We look for the pressure at which Hf2TiNb2C5 (I4mm) has a lattice parameter c of 22.259 Å. A result within 0.010 Å of this counts as a match. All runs use SCAN in VASP 6.6.1. We cannot choose any setting we like here. The only ones we can run are 0, 2, 4, 6 and 8 GPa.

The search starts at 0 GPa, where the result is 22.433 Å.

Let us use what we know from physics. The current value is too high, and pressure usually shortens the lattice parameters. That points us toward 4 GPa, and the calculation gives 22.330 Å.

If we draw a straight line through the last two results, it meets the target at roughly 6.8 GPa. We take the closest available setting, 6 GPa, and get 22.282 Å.

We moved in the right direction, but not far enough. So we go on to 8 GPa and get 22.234 Å.

Here no available setting gives the target. The neighbouring settings 6 GPa and 8 GPa give results on either side of 22.259 Å, yet both fall outside the tolerance. The nearest result comes from 6 GPa, which gives 22.282 Å. If we draw a straight line between the two results, it meets the target at about 7.0 GPa.